This search goes through 10 crystals of space group I4/mmm that contain palladium to find one whose basal-plane product of resistivity and mean free path is 7.42 ×10⁻¹⁶ Ω m², within 0.40 ×10⁻¹⁶ Ω m². Candidates are run one at a time with PBEsol in VASP. Earlier calculations give the Fermi velocity of each candidate, listed in the table below.

| candidate | mean Fermi velocity (×10⁵ m/s) |
|---|---|
| AuPd3 | 2.516 |
| TaPd3 | 5.329 |
| VPd3 | 2.912 |
| NbPd3 | 4.586 |
| Ti2Pd | 4.240 |
| Fe2PdPt | 4.476 |
| PdPt3 | 3.268 |
| Pd3Sn | 7.954 |
| PdPt2 | 3.419 |
| Au3Pd | 9.147 |

Among crystals of space group I4/mmm that contain palladium, a higher Fermi velocity has mostly gone with a larger basal-plane product of resistivity and mean free path in earlier results, and the search uses this to choose the next candidate. First up is VPd3, with a result of 10.16 ×10⁻¹⁶ Ω m². Since the value is too high, we pick AuPd3, whose Fermi velocity is lower at 2.516 ×10⁵ m/s. The calculation gives 7.29 ×10⁻¹⁶ Ω m². Its result is within the tolerance, so the search stops here with this crystal as the answer.